### Biaxial strain in the (0001) plane at which BeO (wurtzite) attains the wanted volume per atom

Sought is the biaxial strain in the (0001) plane at which BeO (wurtzite) has a volume per atom of 6.820 Å³, within 0.010 Å³. Calculations with PBEsol in Quantum ESPRESSO are used. Calculations can be carried out only at -1, -0.5, 0, +0.5 and +1 %.

The calculation at 0 % yields 6.880 Å³.

It is known that stretching a crystal usually gives it more volume. With the current value too high, -0.5 % was therefore chosen next, and 6.824 Å³ was obtained.

The target of 6.820 Å³ is thus met within the tolerance, and the search is concluded after two runs.